The aim was to find, among 9 films with (110) faces that contain arsenic, a crystal whose ionisation energy is 5.306 eV to within 0.030 eV. Each candidate was calculated separately using PBE in the unnamed plane-wave code.

For each candidate, the mean nearest-neighbour distance from earlier calculations is as follows.

```
candidate       crystal structure                     film  mean nearest-neighbour distance (Å)
Ga5Sb3As2(110)                  –  11 Å, As at the surface                                 2.59
B7As2P5(110)                    –  11 Å, As at the surface                                 1.95
Al2AsP(110)                     –   8 Å, As at the surface                                 2.37
Mg2As2O7(110)                C2/m                    5.2 Å                                 1.76
In3SbAs2(110)                   –  13 Å, Sb at the surface                                 2.68
BAs(110)              zinc blende                   15.3 Å                                 2.06
In2AsP(110)                 I-42d                   12.9 Å                                 2.59
AlAs(110)             zinc blende                   10.1 Å                                 2.46
GaAs(110)             zinc blende                   12.2 Å                                 2.47
```

The choice of the next candidate is guided by earlier results for films with (110) faces that contain arsenic, in which a larger mean nearest-neighbour distance mostly coincided with a lower ionisation energy. The first candidate is Al2AsP(110), with a calculated ionisation energy of 5.456 eV. Since the result is above the target, I chose a crystal with a larger mean nearest-neighbour distance, namely GaAs(110) (2.47 Å), which gave 4.901 eV. A linear estimate from the last two points places the target near a mean nearest-neighbour distance of 2.40 Å. The closest remaining candidate is AlAs(110), at 2.46 Å, which yielded 5.324 eV. This crystal is therefore the one that was sought.